**Screening films that contain antimony for a target minimum direct gap**

The task is to find which of 9 films that contain antimony has a minimum direct gap of 1.3 eV, within 0.1 eV. The minimum direct gap is calculated for one candidate at a time with WC in SIESTA.

Earlier calculations give the following values of mean nearest-neighbour distance for the candidates.

```
candidate,crystal structure,film,mean nearest-neighbour distance (Å)
In2SbAs(11-20),R3m,4.5 Å,2.672
CdSb(001),Pbca,17.1 Å,2.795
AlInSbN3(100),–,"10 Å, Sb at the surface",1.984
Sn2SbCl(11-20),R-3m,4.5 Å,2.812
NaZnSb(100),P4/nmm,4.4 Å,2.771
LuScBiSb(11-20),R3m,4.3 Å,2.849
Sn2Sb2Se5(010),Cm,5.9 Å,2.674
MgGeSb2(11-20),P3m1,4.4 Å,2.626
AlInSbN(11-20),P3m1,3.9 Å,2.084
```

The selection relies on a trend seen in earlier results for films that contain antimony: a larger mean nearest-neighbour distance mostly accompanies a smaller minimum direct gap. For the first candidate, CdSb(001), the minimum direct gap comes out as 0.6 eV. This is below the target, so a crystal with a smaller mean nearest-neighbour distance is taken next: MgGeSb2(11-20), with a mean nearest-neighbour distance of 2.626 Å. It gives 0.9 eV. Since the value falls short of the target, the search moves to a smaller mean nearest-neighbour distance and takes AlInSbN(11-20) (2.084 Å). Its result is 1.5 eV. With a target of 1.3 eV, the search yields no match after three runs. The results and the guiding rule indicate a mean nearest-neighbour distance between 2.084 Å and 2.626 Å for the wanted crystal, but the untried candidates all lie outside this interval. The result nearest to it was that of AlInSbN(11-20), 1.5 eV.